Which of these 12 crystals that contain titanium has a density of states near the Fermi level of 0.76 states/eV per atom, within 0.03 states/eV per atom? We calculate the density of states near the Fermi level for one candidate at a time, using r2SCAN in the unnamed plane-wave code. Here is the mean nearest-neighbour distance for each candidate, as found in earlier calculations:

| candidate | mean nearest-neighbour distance (Å) |
|---|---|
| Ti3Ru2W (P4/mmm) | 2.67 |
| Sr2TiFeO6 (Fm-3m) | 2.09 |
| TiTa2Al (P4/mmm) | 2.81 |
| TiAlWC (P-3m1) | 2.27 |
| TiNbB2 (Amm2) | 2.11 |
| Ti2CuAg (P3m1) | 2.70 |
| Ti2GaN (P6_3/mmc) | 2.25 |
| Ti3VSi4 (Pmmm) | 2.57 |
| Ti2W3N5 (P-6m2) | 2.15 |
| TiCu4Ru (F-43m) | 2.50 |
| Ti2AlIr (P4/mmm) | 2.71 |
| Ti2WSi6 (C222) | 2.53 |

Earlier results for crystals that contain titanium show that those with a larger mean nearest-neighbour distance mostly have a higher density of states near the Fermi level. We use this to guide our choice.

We begin with TiTa2Al, and the result is 1.08 states/eV per atom.

Since the result is too high, the next candidate should have a smaller mean nearest-neighbour distance. We take Ti2WSi6 (2.53 Å) and get 0.26 states/eV per atom.

The linear estimate from the last two results is a mean nearest-neighbour distance of about 2.70 Å. Among those left, Ti2CuAg is nearest at 2.70 Å, and its result is 0.74 states/eV per atom.

This crystal matches the target of 0.76 states/eV per atom, so we are done after three runs.